# Identifying a crystal with a target band gap among crystals that contain germanium

We sought, among 11 crystals that contain germanium, a crystal with a band gap of 0.429 eV to within 0.100 eV. Candidates were calculated one after another with PBEsol using Quantum ESPRESSO 7.5. All structures used here were relaxed beforehand with LDA.

The known values of the mean atomic mass for the candidates are given in the following table.

| candidate | mean atomic mass (u) |
|---|---|
| Si2GeO6 (C222) | 25 |
| PtGe (P2_13) | 134 |
| CoGe (P2_13) | 66 |
| Si3GeC2 (P3m1) | 30 |
| GeO2 (P3_121) | 35 |
| SiGe2 (Pmn2_1) | 58 |
| Co2NiGe6 (P-3m1) | 68 |
| GeO2 (rutile) | 35 |
| Mg4SiGe3N8 (P1) | 28 |
| GeO2 (P6_222) | 35 |
| CoPtSiGe (Pmn2_1) | 89 |

Earlier results establish a tendency within crystals that contain germanium: those with a higher mean atomic mass mostly have a smaller band gap. The candidates were chosen with this in mind.

1. The search started with Mg4SiGe3N8, whose band gap comes out as 3.313 eV.
2. As the result exceeds the target, we turned to a crystal with a higher mean atomic mass, namely CoPtSiGe (89 u), which yields 0.000 eV.
3. Linear estimation from the two most recent results points to a mean atomic mass of about 81 u. Among the remaining crystals, Co2NiGe6, with 68 u, is closest and gave 0.000 eV.
4. Since the result is too low, SiGe2, whose mean atomic mass is lower at 58 u, was calculated next, giving 0.375 eV.

This agrees with the target of 0.429 eV within the tolerance, so this crystal is the one sought, identified after four runs.